Question: what biaxial strain in the (001) plane gives TiO2 (Pbca) a mean nearest-neighbour distance of 1.8626 Å, within 0.0010 Å? The runs below use PBE as implemented in VASP. I can run calculations only at the following settings: -4.5, -3, -1.5 and 0 %.

Run one, at 0 %: 1.8881 Å.
The value so far is too high. Since stretching a crystal usually moves its atoms apart, I moved to −1.5 %, which gives 1.8775 Å.
Drawing a straight line through the last two results puts the target near −3.6 %. At −3 %, the nearest setting, I obtain 1.8689 Å.
The linear estimate from the last two runs is about −4.1 %. I run the closest setting, −4.5 %, and get 1.8619 Å.
The value is close enough to 1.8626 Å, so I end the search after four runs.